We determine the pressure at which the lattice parameter a of CuBiH4 (Cmmm) reaches 6.219 Å to within 0.020 Å, using rev-vdW-DF2 calculations in Quantum ESPRESSO. Runs are available exclusively at 0, 2, 4 and 8 GPa, and no intermediate settings were examined.

Starting at 0 GPa, we obtain 6.310 Å. The result to date is too high. It is established that pressure usually shortens the lattice parameters, so the search continues with 2 GPa, for which a value of 6.219 Å is obtained. Agreement with 6.219 Å is thus achieved within the tolerance, concluding the search after two runs.